**InAgSe2 (I-42d): finding the pressure that gives the wanted mean nearest-neighbour distance**

At which pressure does the mean nearest-neighbour distance of InAgSe2 (I-42d) reach 2.5629 Å, within 0.0040 Å? I answered this with PBEsol calculations in Quantum ESPRESSO 7.5. Runs are possible at 0, 1.5, 3 and 6 GPa and at no other settings.

I began with 0 GPa and got 2.6064 Å. The result so far is too high. Since pressure usually brings the atoms closer together, I moved to 1.5 GPa, which gives 2.5825 Å. From a linear estimate over the last two runs, the target should be near 2.7 GPa. The nearest setting I can use is 3 GPa: 2.5618 Å. This lies within the tolerance, which ends the search after three runs.